One at a time, 12 crystals that contain sulfur are calculated with PBEsol in Quantum ESPRESSO until one reaches a band gap of 0.78 eV, within 0.08 eV.

For each candidate, the formation energy from earlier calculations is as follows:

| candidate | structure | formation energy (eV/atom) |
|---|---|---|
| GeSnS4 | P-42_1m | -0.1524 |
| Hg2TeS | R-3m | -0.0295 |
| Zn3HgS4 | P3m1 | -0.6342 |
| MgZn2CdS4 | Pm | -0.8999 |
| CsIrS2 | R-3m | -0.4214 |
| MgCd2S3 | Immm | -0.8471 |
| SiS2 | P6_222 | -0.4180 |
| Mg5SeS4 | I-4m2 | -1.3747 |
| Sr4S3O | Pm-3m | -2.2109 |
| MgGeS3 | R-3 | -0.6990 |
| MgHg3Se2S2 | Cm | -0.4437 |
| TiCu4S4 | I-42m | -0.6530 |

In earlier results for crystals that contain sulfur, those with a higher formation energy mostly have a smaller band gap. The choice of candidate follows this trend.

Candidate one is GeSnS4, at 0.00 eV. A lower formation energy should raise the result, so Zn3HgS4 (-0.6342 eV/atom) follows and gives 0.80 eV. This crystal fits the target, and no further candidates are needed.